Selection by change in volume per atom from point defects in crystals that contain antimony

Among 12 point defects in crystals that contain antimony, which one has a change in volume per atom of −1.3 % to within 0.1 %? I find out by calculating candidates one by one with rVV10, in the unnamed plane-wave code. I list the distance to the site's neighbours of each candidate as found in earlier calculations.

| candidate | crystal structure | defect | mean distance to neighbours (Å) |
|---|---|---|---|
| GeSb2Te2Se2 | R3m | Pb-doped, cell of 28 atoms | 3.059 |
| InSbS | C2/m | O-doped, cell of 36 atoms | 2.178 |
| Ge3Sb2Se6 | R3m | 25% Si | 2.775 |
| SnSb2Te4 | R-3m | 25% Ga | 3.140 |
| Bi3SbTe5Se | Cm | Pb-doped, cell of 40 atoms | 3.235 |
| SnSb2Te2Se2 | R3m | 12.5% Pb | 3.010 |
| BiSbTe3 | R3m | Pb-doped, cell of 35 atoms | 3.273 |
| Sb2S3 | Pnma | Pt-doped, cell of 40 atoms | 2.345 |
| YGe2SbTe5 | P3m1 | 25% Pb | 3.260 |
| GeBiSb3Se7 | P3m1 | Ti-doped, cell of 48 atoms | 2.695 |
| GeSb2Te2S2 | R3m | 12.5% Cl | 3.177 |
| SbAs3Te6 | P2_1/m | S-doped, cell of 40 atoms | 2.700 |

I choose candidates with the help of earlier results for point defects in crystals that contain antimony: in these, the distance to the site's neighbours and the change in volume per atom mostly rise together, so a larger distance to the site's neighbours points to a larger change in volume per atom.

I start with GeSb2Te2S2 with 12.5% Cl and obtain −0.7 %.

Since the result lies above the target, I choose a candidate with a smaller distance to the site's neighbours. It is SnSb2Te2Se2 with 12.5% Pb (3.010 Å), and the result is 0.1 %.

This goes against the rule: SnSb2Te2Se2 with 12.5% Pb lies further from the target than before. So distance to the site's neighbours alone does not settle the matter, and I continue. Since the result lies above the target, I choose a candidate with a smaller distance to the site's neighbours. It is Pt-doped Sb2S3 (2.345 Å), and the result is −1.3 %.

This is the crystal I was looking for.